Calculations with PBE in GPAW are carried out at several values of the pressure until the lattice parameter a of MgAl2C2 (P-3m1) lies within 0.002 Å of 3.369 Å. The available runs are limited to the settings 0, 2, 4 and 8 GPa.

Starting at 0 GPa, one obtains 3.395 Å. The search has so far produced a value that is too high. Because pressure usually shortens the lattice parameters, it proceeds to 4 GPa, where the result is 3.369 Å. With 3.369 Å at 4 GPa, the result is within tolerance, and the search ends after two runs.